Out of 8 crystals of three elements we seek one whose Debye temperature is 456.34 K to within 10.00 K, computing the Debye temperature for one candidate at a time with PET-OMat-S in UPET 0.3.1.

The following values of mean nearest-neighbour distance come from earlier calculations on the candidates.

<table>
<tr><th>candidate</th><th>mean nearest-neighbour distance (Å)</th></tr>
<tr><td>CoPdSi (P-62m)</td><td>2.353</td></tr>
<tr><td>Co3Cu3W2 (Amm2)</td><td>2.509</td></tr>
<tr><td>ZrHfN2 (P4/nmm)</td><td>2.248</td></tr>
<tr><td>MgSnTe2 (R-3m)</td><td>3.062</td></tr>
<tr><td>CaTiO3 (cubic perovskite)</td><td>2.105</td></tr>
<tr><td>ZrCo3P2 (P6/mmm)</td><td>2.361</td></tr>
<tr><td>Mg6AgSb (Amm2)</td><td>2.955</td></tr>
<tr><td>Y2GaN3 (I4/mmm)</td><td>2.196</td></tr>
</table>

Among crystals of three elements, a larger mean nearest-neighbour distance has mostly gone together with a lower Debye temperature in earlier results. The search uses this as a guide.

CaTiO3 is calculated first, and its Debye temperature is 746.56 K. Since the value is too high, the next crystal should have a larger mean nearest-neighbour distance. The choice is Co3Cu3W2, at 2.509 Å, and it yields 362.65 K. Assuming a linear relation through the last two results, the target corresponds to a mean nearest-neighbour distance of about 2.410 Å. The remaining candidate closest to this is ZrCo3P2, with a mean nearest-neighbour distance of 2.361 Å, and it yields 467.35 K. The search ends here without a match. From the results so far and the rule that guided the search, the wanted crystal should have a mean nearest-neighbour distance between 2.361 Å and 2.509 Å, but none of the untried candidates falls in that range. The closest result was that of ZrCo3P2, with 467.35 K.